### Search for a target volume per atom among crystals that contain cadmium

Which of 14 crystals that contain cadmium comes to a volume per atom of 13.943 Å³, within 0.700 Å³, was determined through successive PBEsol calculations in VASP 6.6.1, one candidate per run. The mean atomic mass of each candidate is already known and is listed in the following table.

```
candidate,structure,mean atomic mass (u)
In2CdSnAs2P2,Fmm2,84.1
MgCdSnO3,P3m1,50.6
La6InCdC2,P4/mmm,108.5
Cd2HgF6,C2/m,59.9
MgSc4CdO8,F-43m,31.8
CdAs2O6,P-31m,39.8
Cs2CdPbCl6,Fm-3m,79.8
TaVCdO6,P-1,48.9
Zn2Cd2Te3S,Pm,96.3
AlCd2AuSe4,I-42m,95.6
Mg3CdO4,Pm-3m,31.2
Cd4TeSeS2,P1,90.0
CdTiO3,Pmc2_1,41.7
Cd2TeSe,P4/nmm,107.8
```

In earlier results for crystals that contain cadmium, the mean atomic mass and the volume per atom mostly rise together, and this relation guided which candidate came next. The search begins with Cd2TeSe, which gives 24.829 Å³. As the value is above the target, Cd2HgF6 is chosen next for its lower mean atomic mass of 59.9 u, and it gives 13.473 Å³. The calculation for Cd2HgF6 yields 13.473 Å³, in agreement with the target of 13.943 Å³.